For ZrHfO4 (Pmmn), the biaxial strain in the (001) plane is sought at which the density comes to 8.408 g/cm³ within 0.020 g/cm³. The runs use PET-OMAD-S in UPET. Calculations are available only at the following settings: -1.5, -0.75, 0, +0.75 and +1.5 %.

Starting at -1.5 %, the value comes out as 8.614 g/cm³.

The value so far is too high. Since stretching a crystal usually lowers its density, the next run uses 0 %, which gives 8.414 g/cm³.

That meets the target: at 0 % the value is 8.414 g/cm³, after two runs.